The aim is to find, among 13 crystals that contain nickel, one with a maximum atomic spin moment of 2.771 μB, within 0.100 μB. Candidates are calculated one by one with PBE in Elk 10.4.9. All calculations use structures previously relaxed with PBEsol.

For each candidate, the density of states near the Fermi level from earlier calculations is as follows:

| candidate | structure | DOS within 0.2 eV of the Fermi level (states/eV per atom) |
|---|---|---|
| MnNi3 | Cu3Au type | 1.09 |
| FeNi | R-3m | 0.88 |
| Mn2NiSi | F-43m | 0.93 |
| VNiSi | half-Heusler | 1.31 |
| NiPd3 | Cu3Au type | 1.73 |
| NiO | rock salt | 0.66 |
| FeNi | P4/mmm | 0.62 |
| MnNi | CsCl type | 0.76 |
| MnNiRhGe | F-43m | 0.79 |
| Fe3Co2Ni | P4/mmm | 1.03 |
| MnNi2Sn | Heusler | 0.66 |
| MnNi2Si | Heusler | 0.69 |
| Ni3Pt | Cu3Au type | 1.61 |

In earlier results for crystals that contain nickel, those with a higher density of states near the Fermi level mostly have a smaller maximum atomic spin moment. The choice of candidate follows this trend.

For MnNiRhGe, the first candidate, the maximum atomic spin moment comes out as 3.417 μB.

Since the result lies above the target, Fe3Co2Ni comes next, with a higher density of states near the Fermi level of 1.03 states/eV per atom. Its value is 2.762 μB.

This crystal is the one sought, and the search ends.